We search among 15 crystals of space group P3m1 for one whose formation energy equals -1.54 eV/atom to within 0.10 eV/atom. Each candidate is calculated in turn, using SevenNet-0+D3(BJ) in SevenNet. Below, the candidates are listed together with their mean atomic mass, which is already known.

\begin{tabular}{lr}
\hline
candidate & mean atomic mass (u) \\
\hline
MnSiN2 & 28 \\
LiSbO2 & 40 \\
TiSnS4 & 49 \\
Bi4Sb2Te5Se & 150 \\
Ga3InS4 & 57 \\
AlGa3Sb2As2 & 79 \\
LaLuO3 & 72 \\
Hg4TeSe3 & 146 \\
Rb2KNb3O9 & 42 \\
GaTlSeS & 96 \\
ZnCdO2 & 52 \\
Ga3InSe4 & 80 \\
MgZnCdTe3 & 97 \\
LaScO3 & 46 \\
Bi5SbTe6 & 161 \\
\hline
\end{tabular}

Among crystals of space group P3m1, a higher mean atomic mass has mostly gone together with a higher formation energy in earlier results, and the search uses this to decide which candidate to try.

Our first calculation is for Bi4Sb2Te5Se, and it returns a formation energy of -0.22 eV/atom. That result is too high, so a crystal with a lower mean atomic mass comes next: MgZnCdTe3, whose mean atomic mass is 97 u. It gives -0.52 eV/atom. Because the last value is too high, the next candidate should have a lower mean atomic mass. Ga3InS4, at 57 u, is chosen and yields -0.68 eV/atom. Being above the target, the result points toward a lower mean atomic mass, so we calculate LiSbO2 (40 u) and find -1.47 eV/atom. This crystal is therefore the one the search was looking for.